The task is to find, among 11 crystals of the WC type, a crystal whose bulk modulus is 107.40 GPa within 9.00 GPa. Each candidate is calculated in turn with SevenNet-0, using SevenNet. From earlier calculations, the volume per atom of each candidate is already known, as listed below.

| candidate | volume per atom (Å³) |
|---|---|
| NbC | 11.90 |
| CuRh | 13.39 |
| FePd | 14.05 |
| CoW | 13.36 |
| WN | 10.40 |
| MoC | 10.52 |
| NiPd | 13.38 |
| CoCu | 11.43 |
| RhW | 15.29 |
| MoN | 10.26 |
| CuAg | 15.23 |

In earlier results for crystals of the WC type, those with a larger volume per atom have mostly had a lower bulk modulus, so we choose candidates with this in mind. Starting with FePd, the calculation gives 124.70 GPa. That is too high, so we turn to a crystal with a larger volume per atom: CuAg, whose volume per atom is 15.23 Å³. It gives 101.25 GPa. That matches the target of 107.40 GPa, so this crystal is the one sought.